## Search of crystals that contain aluminium for a wanted transverse speed of sound

Here the task is to pick, out of 10 crystals that contain aluminium, one whose transverse speed of sound is 2.6 km/s, within 0.1 km/s. Each candidate is run separately with MACE-MPA-0 in MACE.

Earlier calculations give the volume per atom of every candidate, listed below.

```
candidate            volume per atom (Å³)
Y2Sc4AlInN8 (P-1)                  12.155
Al8In2As5P5 (Cm)                   22.979
Al2SbAs (R3m)                      26.351
ScZrAl (P3m1)                      20.713
La4Al3GaO12 (R-3)                  11.412
AlRhRu (P3m1)                      14.068
AlGaIn2Sb4 (R3m)                   32.909
AlB3Sb2As2 (Pm)                    18.527
Nb2AlCo (F-43m)                    15.408
Nb4Al3C6 (P6_3/mmc)                11.439
```

Going by earlier results for crystals that contain aluminium, those with a larger volume per atom mostly have a lower transverse speed of sound. This guides which one to try.

1. First up is Y2Sc4AlInN8, which gives 4.7 km/s.
2. That is too high, so a crystal with a larger volume per atom comes next: Al2SbAs, whose volume per atom is 26.351 Å³. It gives 2.7 km/s.

Close enough: this is the crystal that was wanted.